At which pressure the change in volume per atom of Mn2NiAuSb2 (R3m) comes to -7.6 %, within 0.3 %, is settled here by calculations with PET-OMat-S in UPET. Within this work, runs are possible at 2, 4, 6 and 8 GPa and at no other settings.

A first run is made at 6 GPa and gives -6.1 %. The value is too high. Which way to move is not yet known from one run, so 4 GPa is tried next and gives -4.2 %.

The last two runs, joined by a straight line, place the target at about 7.6 GPa. At 8 GPa, the nearest setting to that, the result is -7.7 %. With this value inside the tolerance, the search is complete after three runs.

The complete set of runs, arranged in the order in which they were made, is given in the table that follows.

| pressure (GPa) | change in volume (%) |
|---|---|
| 6 | -6.1 |
| 4 | -4.2 |
| 8 | -7.7 |